We calculate the density of ScInN2 (C2/m) with PBEsol in VASP at several values of the biaxial strain in the (001) plane until it equals 6.66 g/cm³ within 0.02 g/cm³. Only the settings -2, -1, 0, +1 and +2 % are available for runs.

A first run at 0 % yields 6.56 g/cm³.

The current value is too low. As stretching a crystal usually lowers its density, -1 % is the setting to try next. It gives 6.65 g/cm³. The result is close enough to 6.66 g/cm³, so the search is complete after two runs.